# Worked example: choosing among crystals of space group P2 that contain chlorine by formation energy

Consider 10 crystals of space group P2 that contain chlorine. Using PET-OMat-S+D3(BJ) in UPET, we calculate the formation energy candidate by candidate until one reaches −1.76 eV/atom within 0.02 eV/atom. From earlier calculations we have the volume per atom for each candidate. These values are shown below.

```
candidate  volume per atom (Å³)
TaAsCl8                    27.4
TaGaCl8                    28.2
TaAlCl8                    28.1
ScTaCl8                    26.4
TaBiCl8                    29.2
HfTiCl8                    26.2
ZrHfCl8                    27.5
HfVCl8                     25.8
TaSbCl8                    29.0
HfSnCl8                    27.6
```

The search is guided by a trend seen in earlier results for crystals of space group P2 that contain chlorine. In these, the ones with a larger volume per atom mostly have a higher formation energy as well.

1. We start with TaGaCl8, for which the calculation gives −1.53 eV/atom.
2. Since the result is too high, we choose TaAsCl8, whose volume per atom of 27.4 Å³ is smaller. The calculation gives −1.38 eV/atom.
3. This time the rule of thumb fails: TaAsCl8 lies further from the target than before, so the volume per atom cannot be all that counts. The search continues. We are above the target and therefore move to a smaller volume per atom. For HfVCl8, at 25.8 Å³, we find −1.76 eV/atom.

With this result the search ends, since the crystal matches the target of −1.76 eV/atom.